There are 13 crystals that contain magnesium to choose from. The target is an elastic constant C44 of 65 GPa, with a tolerance of 2 GPa. The candidates are calculated one after another with PET-OMat-S in UPET 0.3.1.

The next table shows one value per candidate. It is the volume per atom, taken from earlier calculations.

| candidate | volume per atom (Å³) |
|---|---|
| MgSnS2 (P4/mmm) | 21.886 |
| MgPb2SeS2 (P-3m1) | 24.731 |
| Mg4Te2SeS (P3m1) | 29.476 |
| LuMgGa3In3 (P-4m2) | 21.930 |
| MgAuSn (half-Heusler) | 23.103 |
| MgCo6Si6 (P6/mmm) | 11.917 |
| Mg3SbH3 (Pm-3m) | 20.678 |
| Mg2Hg6Te6SeS (R3m) | 33.972 |
| Mg2ZnPd (P4/mmm) | 16.998 |
| MgSn2Se2S (P-3m1) | 24.747 |
| MgBe3Se2S2 (R3m) | 17.934 |
| MgCuSe2 (R3m) | 23.778 |
| Li2Mg4NiPt (R-3m) | 16.216 |

Among crystals that contain magnesium, a larger volume per atom mostly goes with a lower elastic constant C44. This is known from earlier results. It helps us choose the next candidate.

The first crystal to be calculated is Mg4Te2SeS. It gives 12 GPa.

The value lies below the target. A crystal with a smaller volume per atom is therefore next. This is Li2Mg4NiPt, at 16.216 Å³. The result is 27 GPa.

Since the value is too low, the search moves to a smaller volume per atom. The next candidate is MgCo6Si6, with 11.917 Å³. It gives 90 GPa.

After three runs, no matching crystal was found. The search rule and the earlier results set the expected volume per atom between 11.917 Å³ and 16.216 Å³. However, no untried candidate has a volume per atom in this interval. The nearest result belongs to MgCo6Si6, with a value of 90 GPa.